This search finds the pressure for which TaNbO5 (I4mm) reaches a band gap of 1.205 eV, with a tolerance of 0.007 eV. Runs use WC in SIESTA 5.4.2. The calculations used structures previously relaxed with PBE. Only the following settings are available for runs: 0, 2, 4, 6 and 8 GPa.

Starting at 0 GPa gives 1.129 eV.

The opening run at the end of the available range fell short of the target. With one side excluded, 2 GPa is tried next. It gives 1.164 eV.

A linear estimate from the last two runs puts the target at about 4.3 GPa. The run at 4 GPa, the closest setting, gives 1.200 eV.

With this result inside the tolerance, the search ends. It took three runs.